# Picking a crystal by its surface energy from films with (11-20) faces

The task is to find, among 11 films with (11-20) faces, a crystal whose surface energy is 0.633 J/m² within 0.090 J/m². I run PBEsol in GPAW for one candidate after another.

Earlier calculations give the mean nearest-neighbour distance for each candidate, as listed here.

```
candidate        crystal structure   film  mean nearest-neighbour distance (Å)
Ga2Te3(11-20)                 R-3m  6.1 Å                               2.7107
HgTe(11-20)               wurtzite  9.2 Å                               2.7636
BN(11-20)                 wurtzite  3.8 Å                               1.4578
CdCuS2(11-20)                 P3m1  7.6 Å                               2.2767
HfSiC2(11-20)                  R3m  6.6 Å                               1.9191
VSiC2(11-20)                  P3m1  6.2 Å                               1.8473
MoSiC2(11-20)               P6_3mc  7.7 Å                               1.8877
GeSnTe2(11-20)                C2/m  4.3 Å                               2.8027
Si2GeC(11-20)                  R3m  8.4 Å                               2.0179
SiGe2Pb(11-20)                 R3m  6.3 Å                               2.5276
Al2CoCu3(11-20)               R-3m  3.9 Å                               2.4099
```

In earlier results for films with (11-20) faces, the mean nearest-neighbour distance and the surface energy mostly move in opposite directions: a larger mean nearest-neighbour distance usually means a lower surface energy. I let this guide the search.

Starting with BN(11-20), I find 2.841 J/m². The result is above the target. I therefore choose SiGe2Pb(11-20), with a larger mean nearest-neighbour distance of 2.5276 Å, and get 0.663 J/m². With this result I have found the crystal I was looking for.